### Finding a crystal with a given longitudinal speed of sound among crystals of space group P4/mmm

The aim is to find, among 12 crystals of space group P4/mmm, one with a longitudinal speed of sound of 3.90 km/s, within a tolerance of 0.10 km/s. The calculations use PET-OMAD-S in UPET 0.3.1 and are done one candidate at a time. Earlier calculations provide the mean nearest-neighbour distance for all candidates. They are collected here.

| candidate | mean nearest-neighbour distance (Å) |
|---|---|
| CaCdO2 | 2.3551 |
| Hg2Pd | 2.7682 |
| HfSF2 | 2.1452 |
| Al2RhIr | 2.5808 |
| Ba2TeSe | 3.3839 |
| AgIr3 | 2.6787 |
| RbKBr2 | 3.3558 |
| SrAgO2 | 2.2317 |
| ZnSnSe2 | 2.8020 |
| Hg2Ir | 2.7361 |
| La2PTe | 3.0989 |
| BaPbF4 | 2.5871 |

The choice is guided by what earlier results show for crystals of space group P4/mmm: where the mean nearest-neighbour distance is larger, the longitudinal speed of sound is mostly lower.

For the first candidate, Al2RhIr, the longitudinal speed of sound comes out as 5.68 km/s. The result lies above the target, so the search moves to a larger mean nearest-neighbour distance. La2PTe, at 3.0989 Å, gives 3.88 km/s. That matches the target of 3.90 km/s, so this crystal is the one sought.